**Target volume per atom for TaNb2AsO10 (Pm) and the strain along [010] under uniaxial stress that yields it**

Search for TaNb2AsO10 (Pm): at what strain along [010] under uniaxial stress is the volume per atom equal to 13.236 Å³, within 0.008 Å³? Each run is a PBEsol calculation in VASP. Runs are available only at -3, -2, -1 and 0 %.

At -2 %, the first run gives 13.126 Å³.

So far the value is too low. The search moves to 0 % because stretching a crystal usually gives it more volume. Result: 13.242 Å³.

This is within the tolerance. The search ends.

Exactly 13.236 Å³ would lie at about -0.10 %, interpolated between runs.